The aim is to find the biaxial strain in the (001) plane at which the density of ZrHf2TiS8 (P2/m) reaches 5.158 g/cm³, within 0.009 g/cm³. Calculations with SevenNet-0+D3(BJ) in SevenNet are used to answer this. Runs can be performed at -3, -2, -1 and 0 %, and at no settings in between.

The search begins at 0 %, with a result of 5.042 g/cm³.

At this point the result is too low. It is known that stretching a crystal usually lowers its density. This points the search toward -2 %, where the value is 5.160 g/cm³. Since this falls within the tolerance, the search is finished.